## Screening crystals of four elements by maximum zone-centre phonon frequency without LO shift

We have 11 crystals of four elements. We want one with a maximum zone-centre phonon frequency without LO shift of 749.7 cm⁻¹, give or take 20.0 cm⁻¹. Each candidate is calculated in turn with PET-OMat-S in UPET. Previous calculations already give one property for each candidate. That property is the mean nearest-neighbour distance. The table shows it.

| candidate | mean nearest-neighbour distance (Å) |
|---|---|
| Sc2FeBiO6 (R3) | 2.078 |
| Ti2AlNi2P (R3m) | 2.395 |
| Ca2TaSbO6 (I4/m) | 2.118 |
| Sc2FeSbO6 (Cm) | 1.945 |
| TaNbAl2O8 (Imm2) | 1.915 |
| Na2TaNbP4 (C2/m) | 2.634 |
| Cr2WMoN2 (P4mm) | 2.047 |
| TaWSi2C4 (P3m1) | 1.952 |
| ScAlIn4N6 (P3m1) | 2.092 |
| BaScInSi2 (Cmmm) | 2.792 |
| TiNbPb2O6 (P4/mmm) | 2.160 |

Earlier results on crystals of four elements help here. Where the mean nearest-neighbour distance is larger, the maximum zone-centre phonon frequency without LO shift is mostly lower. The next candidate is chosen on this basis.

First candidate: Sc2FeBiO6, with a maximum zone-centre phonon frequency without LO shift of 616.1 cm⁻¹.

We are below the target. We pick a crystal with a smaller mean nearest-neighbour distance. That is TaNbAl2O8, with 1.915 Å, and it gives 841.1 cm⁻¹.

Linear estimate from the last two results: mean nearest-neighbour distance about 1.981 Å. Closest remaining candidate TaWSi2C4 (1.952 Å) gives 761.9 cm⁻¹.

The target was 749.7 cm⁻¹. This crystal meets it, so the search stops here.